**Finding a suitable degree of spin polarisation near the Fermi level among crystals of space group Cmmm**

The aim is to find, among 15 crystals of space group Cmmm, a crystal with a degree of spin polarisation near the Fermi level of 70 %, allowing 3 %. Calculations with PBEsol in the unnamed code are done for one candidate after another.

Earlier calculations give the mean nearest-neighbour distance of each candidate, as listed in the following table.

```
candidate  mean nearest-neighbour distance (Å)
CoMo7                                     2.65
BaNi3O4                                   1.97
Fe7Co                                     2.42
MnCrO4                                    1.87
TiTaO4                                    2.00
VBiSe4                                    2.51
Mn7Co                                     2.41
Mn2AlB2                                   1.99
VAsF                                      2.15
TaVO4                                     1.98
Fe7Ni                                     2.42
NbVO4                                     1.97
VPF                                       2.11
TiVO4                                     1.92
VNF                                       1.92
```

Earlier results for crystals of space group Cmmm show that those with a larger mean nearest-neighbour distance mostly have a lower degree of spin polarisation near the Fermi level. This trend guides the choice among the candidates.

A first calculation on BaNi3O4 yields 53 %. Since the value is too low, we move to a crystal with a smaller mean nearest-neighbour distance, namely MnCrO4 at 1.87 Å. Its result is 69 %. That crystal meets the target within the tolerance, so the search concludes here, having taken two runs.